The aim is to find, by calculation with PW91 in FLEUR MaX-R8.1, the biaxial strain in the (001) plane for which the Fermi velocity of Mo (bcc) equals 7.87 ×10⁵ m/s within 0.01 ×10⁵ m/s. For the structures themselves, a prior relaxation with PBE was used. Calculations are available at -0.75, 0, +0.75 and +1.5 % and at no other settings.

At +1.5 %, the starting point, the result is 7.66 ×10⁵ m/s. Since the first run sat at a limit of the range and undershot, the remaining candidates all lie on one side. Of these, +0.75 % comes next, with a result of 7.78 ×10⁵ m/s. The linear estimate from the last two runs is about +0.19 %, and the nearest available setting, 0 %, yields 7.86 ×10⁵ m/s. That is close enough to the target of 7.87 ×10⁵ m/s, so no further run is needed.